# Crystals of space group Amm2: finding a crystal by its net spin moment per atom

We have 8 crystals of space group Amm2. We want one whose net spin moment per atom is 0.450 μB, give or take 0.030 μB. Candidates are calculated one by one with PBE in GPAW. Structural relaxation was done first, with PBEsol, not with the method used for the values here.

Below is the density of states near the Fermi level for each candidate. These values come from earlier calculations.

```
candidate  DOS within 0.2 eV of the Fermi level (states/eV per atom)
Al2Co3Ni                                                         0.9
Co4NiPd3                                                         1.0
Mn2Fe5Ni                                                         1.5
Fe3Pt2Re3                                                        0.8
Y2V2AlSb                                                         1.0
Cr3Fe3Sn2                                                        0.8
TiTaAl3Co                                                        0.7
Co3NiSn2                                                         1.2
```

For crystals of space group Amm2, earlier results link density of states near the Fermi level and net spin moment per atom. Where the density of states near the Fermi level is higher, the net spin moment per atom is mostly larger too. That steers the search.

The first candidate is Co4NiPd3. Its net spin moment per atom comes out at 1.092 μB.

This is above the target. Next comes Fe3Pt2Re3, whose density of states near the Fermi level is lower: 0.8 states/eV per atom. It gives 0.424 μB.

This crystal meets the target of 0.450 μB. The search is complete.